Let us find the biaxial strain in the (010) plane at which Ni3CuAg2Sn2 (Pm) reaches a density of 9.937 g/cm³, to within 0.008 g/cm³. We try settings one at a time, calculating each with VASP at the PBEsol level. Keep in mind that results can be obtained for 0, +0.5, +1 and +1.5 % only, so those are the settings we can check.

At +1.5 %, the first calculation gives 9.786 g/cm³. So far the result is too low. Here it helps that stretching a crystal usually lowers its density. Following that, we move to +1 %, which gives 9.836 g/cm³. Using a linear estimate through the last two points gives about -0.01 %. The nearest setting is 0 %, and there the value is 9.937 g/cm³. That is close enough. The setting 0 % gives 9.937 g/cm³, and the target of 9.937 g/cm³ is met after three runs.